**Finding the share of Sn replaced by Si that gives YMn6Ge2Sn4 (P6/mmm) a chosen shear modulus**

The goal is to find the share of Sn replaced by Si that gives YMn6Ge2Sn4 (P6/mmm) a shear modulus of 79.7 GPa, within 0.7 GPa. Calculations with MACE-MPA-0 in MACE 0.3.16 are used for this. We were limited to runs at 25, 50, 75 and 100 %.

At 50 %, the first run gives 78.0 GPa. So far the value is too low. A single run cannot show the direction. The next run is at 75 %. It gives 78.2 GPa. The last change helped, but the target is still not met. The next setting, 100 %, goes further in the same direction. It gives 81.9 GPa. Between 75 % and 100 % there is no further setting. The target of 79.7 GPa lies between their two results. Still, both are outside the tolerance. Of the two, 75 % comes closest with 78.2 GPa. A linear estimate gives about 85 % for the target.